Determination of the biaxial strain in the (001) plane at which Zn2Al3GaO8 (Cm) reaches a target volume per atom

Objective: find the biaxial strain in the (001) plane at which the volume per atom of Zn2Al3GaO8 (Cm) reaches 10.317 Å³ within 0.010 Å³. Each run is a PBE calculation in VASP. Runs are available only at the following settings: -1.5, -0.75, 0, +0.75 and +1.5 %.

Run 1, at 0 %: 10.380 Å³. The current result is too high. It is known that stretching a crystal usually gives it more volume. Accordingly, -1.5 % is chosen next. Result: 10.246 Å³. Assuming a linear dependence between the last two runs gives -0.71 %. The closest setting available, -0.75 %, yields 10.312 Å³. This meets the target within the tolerance, which concludes the search.